Target: a volume per atom of 21.57 Å³, within 0.50 Å³. The candidates are 13 crystals of space group Immm. Their volume per atom is calculated one by one with PBE in VASP 6.6.1. The mean atomic mass needs no calculation here. The known values are listed below.

```
candidate    mean atomic mass (u)
TmAl6Fe2Co4                 52.17
ZrGa6Fe6                    64.97
Tm3Ga8Co3                   88.67
NbW3Si8                     72.43
Li4AgCl5                    31.29
ZrNbSi2                     60.08
Ag2Pd                      107.39
Dy3Mn2Sn9                  118.98
Tb6Co2Sn                   132.24
Ga2InN3                     49.38
HoFe4Bi12                  170.36
Tm3Mn4Cd4                  106.93
Zr3MnNi2Ge6                 73.48
```

Among crystals of space group Immm, a higher mean atomic mass mostly goes with a larger volume per atom. Earlier results show this. The choice of candidate follows from it. The first candidate is ZrGa6Fe6. Its volume per atom comes out at 13.86 Å³. The result is below the target. So a crystal with a higher mean atomic mass comes next: Dy3Mn2Sn9, at 118.98 u. It yields 25.31 Å³. The last two results suggest, on a straight line, a mean atomic mass of about 101.34 u. The nearest candidate still open is Tm3Mn4Cd4 (106.93 u). Its result is 21.39 Å³. This crystal is the one sought. The search ends.